The question now is at which pressure the mean nearest-neighbour distance of ScZn2Se3F (P-6m2) reaches 2.423 Å, to within 0.003 Å. I answer it with PBEsol calculations in Quantum ESPRESSO. The runs I have available cover 0, 2, 4 and 8 GPa and nothing in between.

To start, I take 0 GPa and get 2.482 Å. The value so far is too high. Since pressure usually brings the atoms closer together, I move to 2 GPa, which gives 2.465 Å. If the value changed linearly, the target would be reached at about 6.9 GPa. The closest available setting is 8 GPa. It gives 2.423 Å. This is close enough to the target of 2.423 Å, and the search ends after three runs.